One candidate at a time, the maximum zone-centre phonon frequency without LO shift of 10 crystals of space group Imm2 is calculated with r2SCAN in VASP until one comes to 434.65 cm⁻¹ within 6.00 cm⁻¹. The table gives the known mean atomic mass for every candidate.

```
candidate   mean atomic mass (u)
AlIn2Sb3                   103.7
AlIn2P3                     58.3
AlIn2As3                    80.2
Al2InAsP2                   50.9
AlIn2SbAs2                  88.0
TaNbBi2                    173.0
Al2GaSb2As                  73.7
Ga3AsPN                     54.8
Mg3Te2Se                    67.8
SiGe5                       65.2
```

Earlier results for crystals of space group Imm2 show that those with a higher mean atomic mass mostly have a lower maximum zone-centre phonon frequency without LO shift, which guides the choice.

1. The search starts with AlIn2Sb3, which gives 303.29 cm⁻¹.
2. Too low, so the search moves to a lower mean atomic mass and takes Al2InAsP2, with 50.9 u. The result is 434.61 cm⁻¹.

Close enough to 434.65 cm⁻¹, so this crystal is the one looked for.